Which of the 8 crystals that contain sulfur has a minimum direct gap of 3.5 eV? A result within 0.1 eV is accepted, and the minimum direct gap is obtained for each candidate separately from HSE06+D3(BJ) calculations in VASP. All structures used here had been relaxed beforehand, with rev-vdW-DF2.

The following table gives the known mean atomic mass of every candidate.

| candidate | structure | mean atomic mass (u) |
|---|---|---|
| Sb2S3 | Pnma | 67.94 |
| Cu2C2SN2O | Pm | 28.40 |
| Ag2C2SN2O | Pm | 39.48 |
| Li2C2SN2O | Pm | 14.25 |
| Bi2TeSeS | C2/m | 131.32 |
| WS2 | R3m | 82.65 |
| Mo2SeS3 | P3m1 | 61.18 |
| Au2C2SN2O | Pm | 61.75 |

Earlier results for crystals that contain sulfur show that those with a higher mean atomic mass mostly have a smaller minimum direct gap. This is used to guide the choice of the next candidate.

WS2 is calculated first. The result is 2.4 eV. Since the result falls short of the target, the next candidate should have a lower mean atomic mass. Mo2SeS3 is chosen (61.18 u), and 1.7 eV is obtained. Against expectation, Mo2SeS3 has taken the search further from the target. Thus the mean atomic mass alone does not decide the outcome, and further candidates must be tried. A value below the target calls for a crystal with a lower mean atomic mass. The choice falls on Li2C2SN2O (14.25 u), which yields 5.6 eV. From a linear estimate based on the last two results, the target should be met at a mean atomic mass near 39.52 u. The closest candidate left is Ag2C2SN2O, with 39.48 u, for which 3.6 eV is obtained. This crystal is therefore the one sought, and the search is ended.